Among 10 films with (010) faces, a crystal with an ionisation energy of 5.390 eV is sought, within a tolerance of 0.100 eV. Each candidate is calculated in turn, with PBE in Quantum ESPRESSO 7.5. From previous calculations, the following values of the band gap are known for the candidates.

```
candidate       crystal structure    film  band gap (eV)
CaF2(010)                    Pnma   5.5 Å            6.8
LaYO3(010)                 P2_1/m   7.6 Å            2.9
YNbO4(010)                   C2/c  16.6 Å            3.4
GaIn3Sb4(010)                  Cm   9.3 Å            0.7
La4S5O(010)                    Cm   6.4 Å            2.1
MgHf2O5(010)                 Cmcm  10.3 Å            3.5
Ga5InAs6(010)                  Cm   6.2 Å            0.4
Cd5Te3Se2(010)                 Cm   9.1 Å            1.3
ScAl2GaN4(010)                 Cm   6.5 Å            2.3
AlGaInP3(010)                  Cm   4.0 Å            2.0
```

The choice is guided by a trend seen in earlier results for films with (010) faces: where the band gap is larger, the ionisation energy is mostly higher as well.

For MgHf2O5(010), the first candidate, the calculation gave 7.066 eV. Too high. Following the rule of thumb, Cd5Te3Se2(010) was chosen next for its smaller band gap of 1.3 eV, and it gave 5.457 eV. The result matches the target of 5.390 eV, so this is the crystal that was looked for. The search took two runs.